This section determines which strain along [11-20] under uniaxial stress brings the minimum optical phonon frequency of Sc2GaN3 (P-3m1) to 109.6 cm⁻¹ within 1.0 cm⁻¹, using PBEsol in VASP. Calculations are available only at -2.4, -1.6, -0.8 and 0 %.

Beginning at 0 %, the calculation returns 115.8 cm⁻¹.

A value that is too high at the extreme setting of the range leaves only one direction open. The search continued with -1.6 % and obtained 101.0 cm⁻¹.

A linear estimate from the last two runs places the target near -0.67 %. The closest setting that can be used is -0.8 %, and it yields 109.0 cm⁻¹.

This meets the target 109.6 cm⁻¹ within the tolerance, and no further run is needed.